**Matching a wanted density among crystals of space group Cccm**

Which of 11 crystals of space group Cccm has a density of 5.8 g/cm³, within 0.2 g/cm³? We calculate the density of one candidate at a time with PBEsol in VASP.

Below, each candidate appears with its known mean atomic mass.

| candidate | mean atomic mass (u) |
|---|---|
| SnBi2Se4 | 121.79 |
| Ga2PbTe4 | 122.44 |
| HfCoNiSi2 | 70.46 |
| YSc2InN4 | 43.71 |
| BeS2 | 24.38 |
| Al4AuPt | 83.33 |
| HfFeNiSi2 | 69.84 |
| CuS | 47.80 |
| Al4CuAu | 61.41 |
| HfNiRuSi2 | 78.88 |
| HfNiIrSi2 | 97.11 |

Earlier results for crystals of space group Cccm show that those with a higher mean atomic mass mostly have a higher density as well. This trend guides the choice of candidates.

1. First up is HfFeNiSi2, yielding 8.8 g/cm³.
2. Since the value lies above the target, we choose YSc2InN4 for its lower mean atomic mass, 43.71 u. Its result is 5.9 g/cm³.

That matches the target of 5.8 g/cm³, and the search ends after two runs.